Question: at which pressure does the c-axis Drude plasma energy of Sn (I4_1/amd) reach 8.88 eV, within 0.02 eV? Calculations with PBEsol in VASP answer it. Runs are possible only at 0, 1, 2 and 3 GPa.

We start at 0 GPa and get 8.56 eV. The first run sits at an end of the available range, and its value is too low. This leaves settings on one side only. The next run uses 1 GPa and gives 8.69 eV. By a straight line through the two latest runs, the target falls at about 2.5 GPa. The closest setting, 2 GPa, yields 8.81 eV. A straight line through the last two runs reaches the target near 2.6 GPa. The nearest available setting is 3 GPa, which gives 8.89 eV. That is within the tolerance. The search ends after four runs.